A minimum direct gap of 5.0 eV, within 0.2 eV, is to be found among 12 crystals that contain silicon. Calculations with SCAN in VASP are carried out for one candidate at a time. The structures used here had previously been relaxed with PBEsol.

The following table gives the mean atomic mass of the candidates, which is available before any calculation is made.

```
candidate,structure,mean atomic mass (u)
SiGe3,R-3m,61.5
Ti2Pt2SiGe,P-4m2,97.8
Si7Ge,P-4m2,33.7
Si7Ge,R3m,33.7
Mg2SiO4,P-3m1,20.1
SiC,zinc blende,20.0
Ti3SiO8,Cmmm,25.0
TiSi4C5,P3m1,22.0
SiGe,P-6m2,50.4
Si3GeSn2,Imm2,65.7
FeSi,P2_13,42.0
SiGe,Imm2,50.4
```

The choice is guided by a trend seen in earlier results for crystals that contain silicon: among them, a higher mean atomic mass mostly goes with a smaller minimum direct gap. A value of 1.2 eV results for Ti2Pt2SiGe, the first candidate. This result is too low, so a crystal with a lower mean atomic mass is taken next: SiGe (P-6m2), with a mean atomic mass of 50.4 u. It gives 1.0 eV. Against the expectation from the rule of thumb, the value for SiGe (P-6m2) lies further from the target. It follows that the mean atomic mass is not all that matters, and further candidates are examined. A crystal with a lower mean atomic mass is needed because the last value is too low. The choice falls on SiC (mean atomic mass 20.0 u), which gives 5.1 eV. Since this value lies within the tolerance, the crystal is identified as the one that was sought, three runs having been made in all.